## Share of Si replaced by Ge needed for a chosen mean nearest-neighbour distance in PtSi (Pnma)

The question is which share of Si replaced by Ge gives PtSi (Pnma) a mean nearest-neighbour distance of 2.5167 Å, within 0.0040 Å. It was answered by calculations with PBE in CP2K. Calculations are available only at the following settings: 0, 25, 50, 75 and 100 %.

At 25 %, the starting point, the result is 2.4515 Å. The result lies below the target. To learn which way to move, a second run was made at 50 %, and it gives 2.4565 Å. The last step went the right way but not far enough, so the next run is at 75 %, further on. It gives 2.4933 Å. From the last two runs, a linear estimate places the target at about 91 %. At 100 %, the closest available setting, the result is 2.5187 Å. That meets the target within the tolerance, which ends the search after four runs.

The table below lists every run described above, in the order in which they were made.

| share replaced (%) | mean nearest-neighbour distance (Å) |
|---|---|
| 25 | 2.4515 |
| 50 | 2.4565 |
| 75 | 2.4933 |
| 100 | 2.5187 |